# The effective hole mass of AsPO4 (Pnma) as a function of biaxial strain in the (001) plane: locating a target value

At which biaxial strain in the (001) plane does AsPO4 (Pnma) reach an effective hole mass of 2.3 mₑ, within 0.1 mₑ? We determine this by rev-vdW-DF2 calculations with CP2K. The crystal structures had been relaxed with PBE+D3(BJ) before these calculations. The runs can only be carried out at the following settings: -2.4, -1.6, -0.8 and 0 %.

We begin with 0 %, which yields 3.0 mₑ. Because the opening run was made at an extreme setting and already gave a value that is too high, the search can only move in one direction. We continue with -0.8 %, which yields 2.7 mₑ.

The last two runs, joined by a straight line, point to roughly -1.87 %. At -1.6 %, the nearest setting available, the result is 2.5 mₑ. A straight line through the two latest points gives about -2.40 %. We run the nearest available setting, -2.4 %, and get 2.3 mₑ. The result is within the tolerance, which completes the search. In total we made four runs.

All of the runs discussed so far are gathered below, in the order in which they were made.

```
strain (%)  hole mass (mₑ)
0                      3.0
-0.8                   2.7
-1.6                   2.5
-2.4                   2.3
```